# Adjusting strain along [11-20] under uniaxial stress to reach a target density for WMoN2 (P3m1)

This search looks for the strain along [11-20] under uniaxial stress at which the density of WMoN2 (P3m1) equals 12.35 g/cm³ within 0.01 g/cm³. Each run is a PBE calculation in SIESTA. The workflow only runs at a fixed set of settings, so I can choose among 0, +1.2, +2.4 and +3.6 % and no other values.

The first run, at 0 %, gives 12.50 g/cm³.

So far the result has been too high. Stretching a crystal usually lowers its density, which is why I chose +2.4 % for the next run. The result was 12.35 g/cm³.

This result is close enough to the target of 12.35 g/cm³, and I end the search after two runs.